**Selecting from films that contain germanium by electron affinity**

r2SCAN calculations in the unnamed code, one candidate at a time, are used to find which of 10 films that contain germanium has an electron affinity of 3.173 eV to within 0.080 eV.

Earlier calculations give the band gap of each candidate:

| candidate | crystal structure | film | band gap (eV) |
|---|---|---|---|
| K2Ge2Pb2O7(10-10) | P-3 | 15.0 Å | 2.881 |
| SiGeN2O(100) | P2_1 | 14.3 Å | 3.614 |
| In2Ge2O7(110) | C2/m | 5.2 Å | 2.352 |
| HfGeO4(101) | I4_1/a | 13.2 Å | 4.130 |
| Mg4SiGe(101) | P4/mmm | 3.6 Å | 1.075 |
| SiGe(110) | zinc blende | 7.9 Å, H-capped | 1.479 |
| Si2Ge3C(100) | Imm2 | 3.6 Å | 1.010 |
| Ge2Sn3C(11-20) | P3m1 | 4.1 Å | 0.595 |
| GeSn4Te4Se(11-20) | R3m | 8.7 Å | 0.858 |
| Cd2Ge2As3P(110) | – | 8 Å, P at the surface | 0.885 |

For films that contain germanium, earlier results link band gap and electron affinity: where the band gap is larger, the electron affinity is mostly smaller. This sets the order of the search. HfGeO4(101) is calculated first and gives 2.330 eV. Too low, so a crystal with a smaller band gap is next: K2Ge2Pb2O7(10-10) (band gap 2.881 eV). It gives 2.092 eV. K2Ge2Pb2O7(10-10) went the wrong way despite its band gap, so the band gap alone does not decide. Continuing. To bring the value up, SiGe(110) is chosen for its smaller band gap (1.479 eV). Result: 3.223 eV. This crystal is the one that was looked for, and the search ends.